Finding the biaxial strain in the (001) plane that gives C (diamond) a chosen strain normal to the plane

At which biaxial strain in the (001) plane does C (diamond) have a strain normal to the plane of −0.18 %, within 0.04 %? Calculations with r2SCAN in VASP provide the answer. It is worth keeping in mind that the runs are limited to a fixed set of settings, namely -1.6, -0.8, +0.8 and +1.6 %.

A first calculation at +1.6 % yields −0.35 %. As a crystal that is stretched in a plane usually gets thinner across it, and the present value is too low, the search moves towards +0.8 %. With this setting we obtain −0.17 %. This is within the tolerance of the target, so the search ends here. Interpolating between the calculated points gives about +0.844 % as the setting for exactly −0.18 %.